Searching crystals of space group R3m for a target maximum zone-centre phonon frequency without LO shift

The aim is to find, among 11 crystals of space group R3m, one whose maximum zone-centre phonon frequency without LO shift comes to 595.23 cm⁻¹, within 9.00 cm⁻¹. I ran SevenNet-0+D3(BJ) in SevenNet 0.13.0 for one candidate at a time. For reference, this table shows the bulk modulus of each candidate from earlier calculations.

```json
[
  {"candidate": "LuTlAsCl", "bulk modulus (GPa)": 35.7},
  {"candidate": "AlIn4P5", "bulk modulus (GPa)": 67.4},
  {"candidate": "ScSbTeSe2", "bulk modulus (GPa)": 42.4},
  {"candidate": "Sb2Te2S", "bulk modulus (GPa)": 34.3},
  {"candidate": "AlHgAsSe", "bulk modulus (GPa)": 57.6},
  {"candidate": "Mg2Zn3Cd2S7", "bulk modulus (GPa)": 64.4},
  {"candidate": "MgZn6O7", "bulk modulus (GPa)": 133.4},
  {"candidate": "Al2GaIn4P7", "bulk modulus (GPa)": 71.8},
  {"candidate": "Bi2Sb2Te3S3", "bulk modulus (GPa)": 43.6},
  {"candidate": "MnCdSe2", "bulk modulus (GPa)": 51.3},
  {"candidate": "SbAsTeSe2", "bulk modulus (GPa)": 47.2}
]
```

I chose candidates using a trend from earlier results for crystals of space group R3m. Within this group, a higher bulk modulus is mostly accompanied by a higher maximum zone-centre phonon frequency without LO shift.

First I calculated MnCdSe2 and got 219.83 cm⁻¹. Too low. I picked MgZn6O7 next, with a higher bulk modulus of 133.4 GPa, and obtained 596.87 cm⁻¹. The value is close enough to 595.23 cm⁻¹, so this crystal is the one I wanted, found after two runs.